The question for Zr2Hf2N3 (R3m) is at which biaxial strain in the (0001) plane its density reaches 10.25 g/cm³, within 0.02 g/cm³. We are answering it with PET-OMat-S calculations in UPET. For now, the set of settings we can run is limited to -0.8, 0, +0.8 and +1.6 %.

We started at 0 % and got 10.13 g/cm³. Our current value is too low, and stretching a crystal usually lowers its density. That tells us which side to search, so the next setting was -0.8 %, giving 10.25 g/cm³. This is close enough to the target of 10.25 g/cm³, and we stop after two runs.